Runs with LDA in GPAW search for the pressure that brings the volume per atom of Hf (hcp) to 20.36 Å³, within 0.05 Å³. At 0, 1.5, 3, 4.5 and 6 GPa a run is possible, and at no other setting.

The first run, at 6 GPa, gives 19.95 Å³.

The value so far is too low. Since pressure lowers the volume per atom, the next setting is 3 GPa. It gives 20.39 Å³.

Close enough to 20.36 Å³. The search stops after two runs.

Between the runs, exactly 20.36 Å³ would fall near 3.20 GPa.